We want the biaxial strain in the (001) plane at which SnO2 (rutile) has a maximum zone-centre phonon frequency without LO shift of 689 cm⁻¹. A deviation of up to 2 cm⁻¹ is acceptable. The calculations use MACE-MPA-0 in MACE. Runs are possible only at the settings -1, 0, +1 and +2 %.

A first calculation at 0 % yields 706 cm⁻¹.

That is too high. A single point does not show the trend. A run at -1 % gives 724 cm⁻¹.

The linear estimate is +0.9 %. Of the available settings, +1 % is nearest. It yields 690 cm⁻¹.

That is close enough to 689 cm⁻¹. No further run is needed.